The surface energy was to come to 0.76 J/m², within 0.03 J/m², for one of 10 films with (110) faces that contain phosphorus. The candidates were calculated singly with PET-OMat-S in UPET.

The candidates, with their mean nearest-neighbour distance from earlier calculations, were as follows.

| candidate | crystal structure | film | mean nearest-neighbour distance (Å) |
|---|---|---|---|
| IrGeP(110) | Pmn2_1 | 10.1 Å | 2.34 |
| Al2AsP(110) | Pmn2_1 | 13.6 Å | 2.38 |
| Ga2AsP(110) | I-42d | 17.7 Å | 2.40 |
| NaPN2(110) | I-42d | 7.0 Å | 1.80 |
| FeNiP4(110) | P2/m | 10.0 Å | 2.20 |
| Au2PbP2(110) | Cmcm | 6.4 Å | 2.42 |
| ZnSnP2(110) | I-42d | 8.0 Å | 2.41 |
| GaInP2(110) | I-42d | 6.0 Å | 2.41 |
| AlP(110) | zinc blende | 3.9 Å | 2.31 |
| BP(110) | zinc blende | 6.4 Å | 1.92 |

For films with (110) faces that contain phosphorus, a larger mean nearest-neighbour distance had mostly gone with a lower surface energy in earlier results, and this was used to decide which candidate to try. The calculation for NaPN2(110), taken first, gave 1.36 J/m². The value was above the target. A larger mean nearest-neighbour distance was needed, and FeNiP4(110), at 2.20 Å, gave 0.83 J/m². Drawing a straight line through the last two results gave a mean nearest-neighbour distance of about 2.25 Å. AlP(110), at 2.31 Å, was closest among those left and gave 0.70 J/m². No untried candidate was found with a mean nearest-neighbour distance between 2.20 Å and 2.31 Å, the range in which the results and the search rule placed the wanted crystal. The nearest value recorded was 0.70 J/m², for AlP(110). The search was closed at that point.